A search among crystals of space group Pmm2 for a chosen minimum direct gap

Here the question is which of 11 crystals of space group Pmm2 reaches a minimum direct gap of 2.838 eV, give or take 0.100 eV. The minimum direct gap is computed for one candidate at a time, with LAK in VASP.

The following table collects the formation energy of the candidates, as obtained in earlier calculations.

| candidate | formation energy (eV/atom) |
|---|---|
| MgCdSeS | -1.216 |
| SrPbPBr | -1.031 |
| KScZr2O6 | -3.378 |
| MgZn3O4 | -2.079 |
| KScTi2O6 | -3.295 |
| SrHf2PbO6 | -3.347 |
| CaPbPBr | -1.016 |
| BaPbPBr | -1.036 |
| Al4As3P | -0.625 |
| TiSnPb2O6 | -2.173 |
| MgZnTeSe | -0.942 |

Earlier results for crystals of space group Pmm2 show that those with a higher formation energy mostly have a smaller minimum direct gap, and we use this to guide the choice.

CaPbPBr is the first candidate. Its result is 1.106 eV. Because the last result is too low, the next choice is TiSnPb2O6, a crystal with a lower formation energy (-2.173 eV/atom). It gives 2.904 eV. With this result inside the tolerance, the search stops here, after two runs.